Identifying a crystal with the target maximum zone-centre phonon frequency without LO shift among crystals of space group P3m1 that contain carbon

Among 15 crystals of space group P3m1 that contain carbon, we look for one with a maximum zone-centre phonon frequency without LO shift of 825.37 cm⁻¹ within 10.00 cm⁻¹, calculating candidates one at a time with SevenNet-0 in SevenNet.

From earlier calculations, the candidates have the following mean nearest-neighbour distances.

| candidate | mean nearest-neighbour distance (Å) |
|---|---|
| TiMoC | 2.10 |
| GeSnCO | 2.12 |
| TaNb3CN3 | 2.01 |
| TiWC | 2.11 |
| Hf2TiCN2 | 2.21 |
| NbSi7C8 | 1.90 |
| NbVCN | 2.14 |
| ZrSi5Ge2C4 | 1.99 |
| Ta2WCN2 | 2.21 |
| CdSiCS | 2.09 |
| Si7SnC8 | 1.91 |
| GeSn6C5 | 2.25 |
| Ti2Cr2SiC3 | 2.11 |
| ZrVCN | 2.18 |
| Si7PbC8 | 1.92 |

Since earlier results for crystals of space group P3m1 that contain carbon show that a larger mean nearest-neighbour distance mostly goes with a lower maximum zone-centre phonon frequency without LO shift, the choice follows this trend. We start with ZrVCN, whose maximum zone-centre phonon frequency without LO shift comes out as 590.83 cm⁻¹. A smaller mean nearest-neighbour distance should raise the result, so ZrSi5Ge2C4 (1.99 Å) is calculated next, giving 813.93 cm⁻¹. Being too low, the result calls for a smaller mean nearest-neighbour distance. Si7PbC8, with 1.92 Å, gives 843.72 cm⁻¹. After three runs, the search (target: 825.37 cm⁻¹) ended without a match. The results and the guiding rule point to a mean nearest-neighbour distance between 1.92 Å and 1.99 Å, yet no remaining candidate lies in that interval. The closest result was 813.93 cm⁻¹, for ZrSi5Ge2C4.